**Screening crystals of four elements for a target mean nearest-neighbour distance**

To find which of 10 crystals of four elements had a mean nearest-neighbour distance of 2.0080 Å (tolerance 0.0300 Å), I calculated the mean nearest-neighbour distance candidate by candidate using CP2K with PBE. For every candidate the mean atomic mass was already available, as listed below.

```
candidate   structure  mean atomic mass (u)
ScTiBi2O6          R3                    61
YAlGa2N4        P-42m                    39
Si3Ge2PbC2       Amm2                    58
K3NaCr2O8       P-3m1                    27
TaW2SiGe5          Cm                   104
Cd3TeSeS         P3m1                    96
GaSb2AsP2        Imm2                    75
ZnSnAsP           R3m                    72
ZrHfMoSi6          P2                    59
Nb3Ru2C2N3       Amm2                    55
```

In earlier results for crystals of four elements, the mean nearest-neighbour distance was mostly larger when the mean atomic mass was higher, which I used to pick the next candidate.

My first pick was ScTiBi2O6, with a result of 2.0818 Å. That was too high, so I took a crystal with a lower mean atomic mass next: Nb3Ru2C2N3, with a mean atomic mass of 55 u. It gave 2.1966 Å. The step to Nb3Ru2C2N3 led away from the target, against expectation, so the mean atomic mass did not tell the whole story. The search continued. Since the value was too high, I went for YAlGa2N4, with a lower mean atomic mass of 39 u. It came out at 1.9938 Å. The result was within the tolerance, so the search among the crystals ended here after three runs.